# Selecting among films with (11-20) faces that contain sulfur by ionisation energy

To find which of 13 films with (11-20) faces that contain sulfur has an ionisation energy of 4.979 eV within 0.100 eV, candidates are calculated singly with HSE06@PBE in GPAW. Structures used here come from an earlier relaxation with PBEsol. The table lists the band gap of each candidate from earlier calculations.

```
candidate           crystal structure                     film  band gap (eV)
K3Ag2Bi5S10(11-20)                  –  10 Å, Ag at the surface            1.4
LiInS2(11-20)                     R3m                    7.5 Å            3.5
MgZn3S4(11-20)                   P3m1                    3.8 Å            4.4
BaCa2S3(11-20)                  P-3m1                    6.2 Å            2.5
Ge2TeS(11-20)                     R3m                   10.0 Å            0.9
Pb2SeS(11-20)                    P3m1                   10.1 Å            2.0
MgCdTeS(11-20)                   P3m1                    4.3 Å            3.5
NaInS2(11-20)                    R-3m                    3.8 Å            3.5
MgZn2HgS4(11-20)                 P3m1                    7.8 Å            3.0
LiAlS2(11-20)                    P3m1                    9.4 Å            3.4
MgPbSeS(11-20)                    R3m                    8.0 Å            2.4
CdZnS2(11-20)                     R3m                    5.9 Å            3.1
BaPbS2(11-20)                    R-3m                    8.7 Å            2.7
```

Earlier data on films with (11-20) faces that contain sulfur show that the ionisation energy is mostly higher where the band gap is larger. This holds for films with (11-20) faces that contain sulfur and directs the search. For LiInS2(11-20), the first candidate, the ionisation energy comes out as 7.077 eV. The result exceeds the target. K3Ag2Bi5S10(11-20), whose band gap is smaller at 1.4 eV, follows and gives 5.721 eV. This is too high, so a crystal with a smaller band gap is next: Ge2TeS(11-20), at 0.9 eV. It gives 4.909 eV. This crystal satisfies the target, and no further candidates are needed.